**The number of layers that gives SnS2 (CdI2 type) a chosen band gap**

The task is to find the number of layers that brings the band gap of SnS2 (CdI2 type) to 1.48 eV, within 0.01 eV. Each run uses PBE+D3(BJ) in VASP 6.6.1. Runs are possible at 1, 2, 3 and 4 layers only.

The search begins at 4 layers, which yields 1.42 eV. The opening run takes the outermost setting and falls short of the target. No setting lies further out, so the next candidate is 3 layers. It gives 1.48 eV. This meets the target of 1.48 eV within the tolerance, so no further run follows.